The share of Be replaced by Mg is varied until the band gap of BeO (wurtzite), calculated with PBE in VASP, lies within 0.200 eV of 5.412 eV. The choice is limited to 0, 25, 50, 75 and 100 %, since runs are possible only there.

At 100 %, the first run gives 3.409 eV.

Too low at the end of the range: the first run leaves only one side to search. Running 50 % next gives 4.321 eV.

Right direction, not far enough: the next run, at 25 %, gives 5.487 eV.

That lies close enough to the target of 5.412 eV, and the search stops here.